We want a crystal among 10 crystals that contain tin whose Young's modulus is 339.6 GPa to within 10.0 GPa. Each candidate is calculated separately with LDA in VASP. Earlier calculations give the volume per atom of each candidate:

```
candidate  structure  volume per atom (Å³)
NiAg5Sn2        Pmm2                16.627
SnSiO4          Cmmm                 9.749
LiAuSn2        P-3m1                21.078
TiSnS4           I-4                23.575
SnO2          rutile                11.929
Sn3N4         P6_3/m                16.224
Cs2SnPbI6     Pmc2_1                40.758
SnSe       rock salt                25.720
Ba3SnO         Pm-3m                30.305
Ba2TiSnO6      Fm-3m                13.037
```

Among crystals that contain tin, a larger volume per atom has mostly gone with a lower Young's modulus in earlier results, and the search uses this.

1. The search starts with SnSe, which yields 81.9 GPa.
2. The last result is below the target, so SnO2 follows, whose volume per atom of 11.929 Å³ is smaller. It yields 239.5 GPa.
3. The result lies below the target. A crystal with a smaller volume per atom comes next, SnSiO4 (9.749 Å³), and gives 342.2 GPa.

The result meets the target, so this crystal ends the search.